### How we picked a crystal by its band gap from crystals that contain bromine

Among 13 crystals that contain bromine, we looked for a crystal whose band gap came to 4.2 eV, to within 0.2 eV, running LAK in VASP 6.6.1 for one candidate at a time. Before any of this, the crystal structures had been relaxed with r2SCAN.

The mean atomic mass of every candidate was already known and was listed as follows.

```
candidate,mean atomic mass (u)
Li2AgSbBr6 (Fm-3m),72
K2BrCl (Cm),48
PbHBrO (Pnma),76
Ca6As3Br2Cl (P31m),55
CsSnI2Br (P4/mmm),117
Na2TaBr6 (Fm-3m),78
K2GeBr6 (P2_1/c),70
KBrO3 (R3m),33
CsRbSnI5Br (Imm2),117
RbBrO3 (R3m),43
Cs2BaSnBr2Cl4 (I4/mmm),82
K3MoBr6 (Fm-3m),69
Cs2GeSnBr6 (P4/mmm),94
```

Earlier work on crystals that contain bromine had shown that a higher mean atomic mass mostly meant a smaller band gap, so we chose accordingly. Our first calculation was for Cs2GeSnBr6 and gave a band gap of 0.3 eV. With the result below the target, we chose KBrO3, which had a lower mean atomic mass at 33 u, and got 4.2 eV. That matched the target of 4.2 eV, and the search ended after two runs.